**Selection by density within a set of crystals that contain carbon**

The aim was to find, among 16 crystals that contain carbon, a crystal whose density equals 10.549 g/cm³ to within 0.400 g/cm³. Each candidate was calculated in turn using SOGGA in VASP 6.6.1. The following table gives the known mean atomic mass of each candidate.

```
candidate,structure,mean atomic mass (u)
HfTiCN,P4mm,63.09
Ti6AlSnC2,Fm-3m,45.69
Ti4CN2,I-4m2,33.07
MgCN2,R-3m,16.08
ZrMo2CN2,Imm2,53.86
TiVC,P4/nmm,36.94
Al4C3,R-3m,20.57
ZrTa3C4,Cmmm,85.26
In4SeC2S,I-4,74.29
Zr2Ta2CN,P3m1,95.06
HfTa3C4,Pmmm,96.17
SiGeC,Ima2,37.58
Ti2Ta2CN,P3m1,80.61
Nb4CN2,I-4m2,58.81
Ta2V2CN,P3m1,81.63
ZrTaC2,P-6,74.05
```

Among crystals that contain carbon, earlier results show that a higher mean atomic mass generally goes with a higher density. This trend guided the choice of candidates.

For the first candidate, Ta2V2CN, the calculation gave 11.336 g/cm³. With the result above the target, the search moved to In4SeC2S, whose mean atomic mass is lower at 74.29 u, and obtained 5.912 g/cm³. Fitting a straight line to the last two results suggests a mean atomic mass of roughly 80.56 u. Ti2Ta2CN, at 80.61 u, is the closest of the candidates left and gave 10.399 g/cm³. This crystal thus satisfies the target of 10.549 g/cm³ and concludes the search.